Using PET-OMAD-S in UPET, we search for the strain along [100] under uniaxial stress at which the transverse strain of AgMo (Cmmm) equals 1.4 %, give or take 0.2 %. Calculations are available only at -3, -1.5, +1.5 and +3 %, so the answer has to be one of these settings.

Starting at +1.5 %, we find −0.9 %. −1.5 % is the next choice: the value is too low, and a crystal that is stretched in one direction usually shrinks across it. It yields 0.7 %. The linear estimate from the last two runs is about −2.8 %. The nearest setting we can use is −3 %, giving 1.4 %. Since this is within the tolerance of the target value, the search is complete after three runs.